For TiWO5 (Pm), the strain along [001] under uniaxial stress that gives a volume per atom of 11.85 Å³, within 0.02 Å³, is sought with PET-MAD-S 1.6 calculations in UPET 0.3.1. Runs can be made at -3.6, -2.4, -1.2 and 0 % and at no other settings.

At 0 %, the result is 11.97 Å³.
The value so far is too high. Since stretching a crystal usually gives it more volume, the next run uses −2.4 %, which gives 11.76 Å³.
On a straight line through the last two points, the target lies at about −1.4 %. A run at the nearest setting, −1.2 %, gives 11.86 Å³.
That is close enough to 11.85 Å³, within tolerance, so no further run is made.